This memo sets out a search among 12 crystals that contain titanium for a volume per atom of 14.272 Å³ within 0.300 Å³, calculating one candidate at a time with PBEsol in VASP 6.6.1.

For guidance, the mean atomic mass of each candidate, already known, is tabulated below.

| candidate | structure | mean atomic mass (u) |
|---|---|---|
| NaLiTi2O4 | C2/m | 23.71 |
| Ti3Ni4 | R-3 | 54.05 |
| Ti2SiGe | C2/m | 49.11 |
| Ti2VCN2 | C2/m | 31.12 |
| TiCoNiSi2 | I-4m2 | 44.33 |
| ZrTi3O8 | I-42m | 30.23 |
| TiCdBi2 | R3m | 144.56 |
| TiS | wurtzite | 39.96 |
| TiTa2Nb2N5 | R-3m | 66.56 |
| TiCoCuPt | Pmmm | 91.36 |
| Ti2Zn5Rh | I4/mmm | 65.69 |
| TiMoC2 | R-3m | 41.96 |

The selection draws on earlier results for crystals that contain titanium, in which a higher mean atomic mass has mostly been accompanied by a larger volume per atom.

TiCdBi2 was calculated first and gives 28.055 Å³. Being too high, this points towards a lower mean atomic mass. The candidate Ti3Ni4, with a mean atomic mass of 54.05 u, gives 12.636 Å³. The last two results, joined by a straight line, point to a mean atomic mass of about 63.65 u. Ti2Zn5Rh, with 65.69 u, is the closest remaining candidate and gives 14.189 Å³. This crystal fits the target, and the search stops here.